**Crystals that contain scandium: search by density of states near the Fermi level**

Among 11 crystals that contain scandium, a crystal is sought whose density of states near the Fermi level is 0.275 states/eV per atom ± 0.030 states/eV per atom. Candidates are calculated one by one with LDA in VASP.

The volume per atom of each candidate is known from earlier calculations and is listed below.

| candidate | structure | volume per atom (Å³) |
|---|---|---|
| Sc2VN3 | P-3m1 | 9.8 |
| KSc3VP4 | P-43m | 25.8 |
| La2ScFeS6 | P4/mmm | 19.8 |
| Sc4ZnPt | C2/m | 19.3 |
| EuScAl8 | C2/m | 18.9 |
| Sc3InN | Pm-3m | 16.7 |
| ScAl | CsCl type | 18.1 |
| ScTaV2Re2 | Imm2 | 15.4 |
| Sc2HfFe | P4/mmm | 17.6 |
| La2ScFeSe6 | P4/mmm | 22.9 |
| ScTi6Nb | P-6m2 | 16.9 |

In earlier results for crystals that contain scandium, the density of states near the Fermi level mostly rises with the volume per atom: a larger volume per atom goes with a higher density of states near the Fermi level. The candidates are chosen accordingly.

The first candidate is ScAl, with a density of states near the Fermi level of 0.395 states/eV per atom.

The result exceeds the target. The next candidate has a smaller volume per atom: ScTi6Nb (16.9 Å³), giving 1.119 states/eV per atom.

The result for ScTi6Nb runs counter to the expected trend and moves away from the target, which shows that more than the volume per atom is involved. Further candidates are calculated. Since the value lies above the target, Sc2VN3 is chosen for its smaller volume per atom of 9.8 Å³. It yields 0.268 states/eV per atom.

The tolerance is met, and this crystal is the one looked for. The search took three runs.